# On locating a prescribed formation energy among crystals that contain aluminium

One of 14 crystals that contain aluminium with a formation energy of -0.70 eV/atom, within a tolerance of 0.10 eV/atom, is sought. The candidates are calculated in turn with PBE+U, using VASP. Values of the volume per atom are available from earlier calculations for all candidates and are summarised in the following table.

| candidate | structure | volume per atom (Å³) |
|---|---|---|
| EuAl2GeSn | Pnma | 25.4 |
| Gd2Al9RhRu2 | Cmcm | 17.1 |
| MgAl2Fe2O6 | Pnnm | 11.7 |
| Gd2Al12Cu | P4/nbm | 19.3 |
| SmEu2Al | Imma | 33.2 |
| Sr2CrAlO5 | Ima2 | 13.3 |
| Gd3Al5SnO14 | P321 | 12.3 |
| LiAl10FeO17 | R3m | 11.3 |
| GdAl2Cu | R-3m | 18.5 |
| Eu2Al6AgSi4 | R-3m | 21.4 |
| Gd10Al3Ru | P6_3/mmc | 28.2 |
| AlInCo4O7 | P6_3/mmc | 11.9 |
| Li3CrAl2O6 | P2_1/c | 10.5 |
| AlGaNi3O6 | Cm | 11.1 |

The selection makes use of the observation, from earlier results for crystals that contain aluminium, that a larger volume per atom is mostly accompanied by a higher formation energy.

A value of -0.44 eV/atom results for GdAl2Cu, the first candidate.

Since the value exceeds the target, a candidate with a smaller volume per atom is chosen, namely Gd2Al9RhRu2 (17.1 Å³). The calculation yields -0.68 eV/atom.

This crystal is therefore the one that was sought, and the search ends.